To find the pressure at which Hf2Pb2N3F3 (Pmmm) has a density of 10.37 g/cm³ (within 0.05 g/cm³), calculations were run with r2SCAN+rVV10 using the unnamed code. The settings covered by the runs are 0, 4, 8, 12 and 16 GPa. No other settings can be checked with this data.

The search starts at 0 GPa, where the result is 9.88 g/cm³. At this point the value is too low. The search continues on the side given by the fact that pressure raises the density, which leads to 4 GPa and a result of 10.15 g/cm³. Drawing a straight line through the last two results puts the target near 7.3 GPa. The closest setting that can be used is 8 GPa, and it gives 10.40 g/cm³. That lies close enough to the target of 10.37 g/cm³, so no further runs are needed.